Tuning the band gap of AlIn4N5 (C2/m) by biaxial strain in the (001) plane

Aim: the biaxial strain in the (001) plane that brings the band gap of AlIn4N5 (C2/m) to 0.563 eV, within 0.010 eV. Method: PBEsol in Quantum ESPRESSO. I can run the calculations only at the following settings: -2, -1, 0, +1 and +2 %.

I begin with a run at +2 % and obtain 0.299 eV. I began at the extreme setting of the range. That result fell short of the target, which leaves only the settings on one side. With 0 % I get 0.485 eV.

A straight line through the last two runs reaches the target at about −0.8 %. The nearest available setting is −1 %, which gives 0.528 eV. From a straight line through the last two results, I expect the target near −1.8 %. At −2 %, the nearest setting I can use, the result is 0.568 eV. That meets the target of 0.563 eV within the tolerance, and the search ends after four runs.

All runs described so far are summarized below in the order in which I carried them out.

| strain (%) | band gap (eV) |
|---|---|
| 2 | 0.299 |
| 0 | 0.485 |
| −1 | 0.528 |
| −2 | 0.568 |